Finding the strain along [010] under uniaxial stress that gives AlGa3O6 (Cm) the required band gap

The question is at which strain along [010] under uniaxial stress the band gap of AlGa3O6 (Cm) reaches 4.248 eV, within 0.007 eV. We answer it with HSE06@PBE calculations in GPAW. Structural relaxation was done separately, with PBE, ahead of the calculations reported here. Keep in mind that the calculations are available at -3.6, -2.4, -1.2 and 0 % and at no other settings.

The first run, at 0 %, gives 4.192 eV.

We began at the edge of the range of settings, and the value fell short. The search can only continue on the remaining side, and the next candidate is -1.2 %, giving 4.251 eV.

This falls inside the tolerance, so no further runs are needed. In total the search took two runs.